Using PBEsol in CP2K, I search for the pressure at which the volume per atom of InTe (rock salt) equals 29.475 Å³, within 0.060 Å³. The settings at which I am able to carry out runs are 0, 0.5, 1 and 2 GPa.

The first run, at 2 GPa, gives 28.623 Å³. My result is too low at this point. Since pressure lowers the volume per atom, the next setting should be 0.5 GPa. It gives 29.436 Å³. With this I have reached 29.475 Å³ within the tolerance, after two runs in all.